Which of 10 sheets that contain sulfur had an effective hole mass of 0.197 mₑ, to within 0.020 mₑ, was determined by calculating one candidate at a time with rev-vdW-DF2 in CP2K 2026.2. The crystal structures had been relaxed beforehand with PBE+D3(BJ).

Values of the minimum direct gap, taken from earlier calculations, were available for all candidates and are listed below.

```
candidate            form  minimum direct gap (eV)
ZrHf2Se4S2   single layer                    0.649
Cu2WSe2S2        2 layers                    1.484
Hf2TiS6      single layer                    0.586
Hf3Se2S4         2 layers                    0.978
WSeS         single layer                    1.823
PtS2         single layer                    1.923
ZrHf2Ti2S10      2 layers                    0.903
W2MoSe3S3    single layer                    1.701
ZrSeS        single layer                    1.216
WS2              3 layers                    1.879
```

Earlier results for sheets that contain sulfur had shown that those with a larger minimum direct gap mostly had a larger effective hole mass. This guided the choice of candidates.

The first candidate was Hf3Se2S4, with an effective hole mass of 0.222 mₑ. The result exceeded the target, and ZrHf2Ti2S10, whose minimum direct gap was 0.903 eV, was chosen for its smaller minimum direct gap. It gave 0.219 mₑ. A result that high called for a smaller minimum direct gap. The next candidate, ZrHf2Se4S2, with a minimum direct gap of 0.649 eV, gave 0.184 mₑ. This was the crystal that had been looked for, and the search ended.